For Na9Ga4 (Cmcm), the aim is to locate the biaxial strain in the (001) plane at which the volume per atom equals 26.805 Å³ within 0.100 Å³. The runs below were done with MACE-MPA-0 in MACE. Calculations for this entry are available only at 0, +1, +2 and +3 %.

The first run, at 0 %, gives 26.559 Å³. Given that stretching a crystal usually gives it more volume, a result that is too low calls for a move toward +2 %. The run there gives 27.524 Å³.

Since the target falls between the values found at 0 % and at +2 %, +1 % is tried next. It gives 27.035 Å³. Although 0 % and +1 % are adjacent settings whose results enclose the target of 26.805 Å³, neither falls within the tolerance, so the search finds no match. Of the two, +1 % comes closest at 27.035 Å³. A linear interpolation between them suggests the target would be reached near +0.5 %.